Which of 11 crystals of space group C2/m has a Debye temperature of 550.1 K, within 20.0 K? The Debye temperature is calculated for one candidate at a time with SevenNet-0 in SevenNet. The mean atomic mass of each candidate is already known and is listed below:

```json
[
  {"candidate": "La2YAlO6", "mean atomic mass (u)": 49},
  {"candidate": "Mg3Zn2O5", "mean atomic mass (u)": 28},
  {"candidate": "Ba2LaVO6", "mean atomic mass (u)": 56},
  {"candidate": "Bi4SbIO4", "mean atomic mass (u)": 115},
  {"candidate": "Ge4Te2SeS", "mean atomic mass (u)": 82},
  {"candidate": "TiCu", "mean atomic mass (u)": 56},
  {"candidate": "TaNb4Ru5", "mean atomic mass (u)": 106},
  {"candidate": "ZrHfGe2O8", "mean atomic mass (u)": 45},
  {"candidate": "ScInSi2O7", "mean atomic mass (u)": 30},
  {"candidate": "Ca2LuRuO6", "mean atomic mass (u)": 45},
  {"candidate": "BaSrO4", "mean atomic mass (u)": 48}
]
```

Among crystals of space group C2/m, a higher mean atomic mass has mostly gone with a lower Debye temperature in earlier results, and the search uses this as a guide.

The search starts with BaSrO4, whose Debye temperature comes out as 207.9 K. To bring the value up, a crystal with a lower mean atomic mass is chosen: Mg3Zn2O5, at 28 u. It gives 620.1 K. A linear estimate places the target at a mean atomic mass of about 31 u. The nearest candidate still available is ScInSi2O7, with 30 u, and its result is 562.5 K. With this result the target is met, and the search among the crystals is complete.